Finding a target mean nearest-neighbour distance for Pb5Te2Se2S (R3m) by varying the biaxial strain in the (0001) plane

Our question is simple to state: what biaxial strain in the (0001) plane brings the mean nearest-neighbour distance of Pb5Te2Se2S (R3m) to 3.062 Å, to within 0.002 Å? Calculations with PBEsol in VASP will tell us. Runs are available at -1.2, 0, +1.2 and +2.4 % and at no other settings.

To begin, we try +2.4 %. The result is 3.086 Å.

A value that is too high can be corrected with some basic physics: stretching a crystal usually moves its atoms apart. So we move to 0 %. This gives 3.063 Å.

That result is close enough to 3.062 Å, and we can stop.